For Cu2IrReN6 (R-3), which pressure gives a mean nearest-neighbour distance of 1.9275 Å, within 0.0020 Å? Each run is a PBEsol calculation in GPAW 26.7.0. Only the following settings are available: 0, 4, 8, 12 and 16 GPa.

The search begins at 12 GPa, with a result of 1.9183 Å. Because pressure usually brings the atoms closer together and the current value is too low, the next setting to try is 8 GPa. This yields 1.9282 Å.

The target was 1.9275 Å. This result is within the tolerance, so the search ends. By interpolation, the value would be exactly 1.9275 Å at about 8.28 GPa.